Which of 11 crystals that contain gallium has a formation energy of -2.2907 eV/atom, within 0.0800 eV/atom? We calculate the formation energy for one candidate at a time. Each run uses PBEsol in VASP. We start from known values. The table shows the mean nearest-neighbour distance of each candidate, taken from earlier calculations.

| candidate | mean nearest-neighbour distance (Å) |
|---|---|
| Al8Ga2Sb5AsP4 (C2) | 2.48 |
| HfGa4Si2GeO14 (Cm) | 1.75 |
| Lu2AlGaB8 (Amm2) | 1.95 |
| YGa2InN4 (I-4m2) | 2.06 |
| GaCu6Ge (Pmm2) | 2.56 |
| Ga2BSbAs2 (I-4m2) | 2.35 |
| ZrGa2PbO6 (R32) | 2.02 |
| GaAuSn (I4mm) | 2.85 |
| GaAgSO (R3m) | 2.30 |
| YGaIn4N6 (P-3m1) | 2.30 |
| GaInO3 (R32) | 2.03 |

Earlier data on crystals that contain gallium help here. In these, the formation energy is mostly higher where the mean nearest-neighbour distance is larger. This tells us which candidate to try.

The first candidate is Lu2AlGaB8. Its formation energy comes out as -0.4121 eV/atom. The last result is too high. We therefore try HfGa4Si2GeO14, whose mean nearest-neighbour distance of 1.75 Å is smaller. This gives -2.3396 eV/atom. The value agrees with -2.2907 eV/atom within the tolerance. So this crystal is the one we wanted.